The question is which of the 14 films that contain arsenic reaches a minimum direct gap of 1.517 eV within 0.050 eV. Each candidate gets its own calculation with r2SCAN in VASP. The candidates and their mean nearest-neighbour distances from earlier calculations are listed in the table.

```
candidate           crystal structure    film  mean nearest-neighbour distance (Å)
Ga3In2SbAs4(11-20)                R3m   6.3 Å                                2.500
AlAs(11-20)                  wurtzite  14.0 Å                                2.433
Ga2AsN(11-20)                     R3m   3.6 Å                                1.992
Ga2AsP(11-20)                     R3m   7.8 Å                                2.358
AlGaInAs3(010)                   Imm2   8.2 Å                                2.474
Al5AsP4(100)                     Imm2   7.8 Å                                2.337
AlTlAsP(11-20)                   P3m1   6.2 Å                                2.440
Al5SbAs3P(11-20)                  R3m   8.1 Å                                2.426
Ga6SbAs5(10-10)                  P31m  12.1 Å                                2.448
CaAgAs(11-20)                P6_3/mmc   8.8 Å                                2.694
Al2GaSb2As(100)                  Imm2   8.6 Å                                2.515
Al2GaAsP2(11-20)                 P3m1   5.9 Å                                2.353
AlGa2As3(110)                  Cmc2_1  11.8 Å                                2.422
In3Sb2As(100)                   I-4m2   9.0 Å                                2.734
```

Earlier results for films that contain arsenic show that a larger mean nearest-neighbour distance mostly goes with a smaller minimum direct gap. This guides the choice among the candidates. First comes Ga2AsN(11-20), with a minimum direct gap of 2.558 eV. The result is above the target, so a crystal with a larger mean nearest-neighbour distance comes next. This is Al5AsP4(100), with 2.337 Å. Its result is 1.809 eV. A straight line through the last two results puts the target at a mean nearest-neighbour distance of about 2.471 Å. Of the candidates left, AlGaInAs3(010) is closest, at 2.474 Å. It gives 1.536 eV. This is the crystal that was sought. The search ends.